The aim is a minimum direct gap of 1.625 eV (tolerance 0.020 eV) for MgZn4S5 (I-4), to be reached by varying the thickness of a film with (100) faces. Calculations use PBEsol in VASP. The accessible settings are restricted to 4.3, 8.6, 12.8 and 17.1 Å.

Starting from 4.3 Å, the calculation gives 2.277 eV.
The opening run at the edge of the range produced a value that is too high. With one side excluded, the search continues at 12.8 Å, which yields 1.655 eV.
The result moved toward the target without reaching it. A run further on, at 17.1 Å, returns 1.614 eV.
The search is complete after three runs, since this value matches the target within the tolerance.